**Finding the biaxial strain in its plane that gives GeSb2Te4 (single layer) a set minimum direct gap**

VASP 6.6.1 calculations with r2SCAN guide the search. The target is a minimum direct gap of 0.45 eV for GeSb2Te4 (single layer), within 0.01 eV. We vary the biaxial strain in its plane. The runs exist for 0, +1, +2 and +3 %, and for no other settings.

We start at 0 %. The result is 0.61 eV. The first run used a setting at one end of the range and gave a value that is too high. Only settings on one side remain. The next run therefore uses +2 %, which gives 0.52 eV. Fit a straight line to the last two points. It predicts the target at about +3.6 %. At +3 %, the nearest setting, we obtain 0.45 eV. This meets the target of 0.45 eV. The search ends.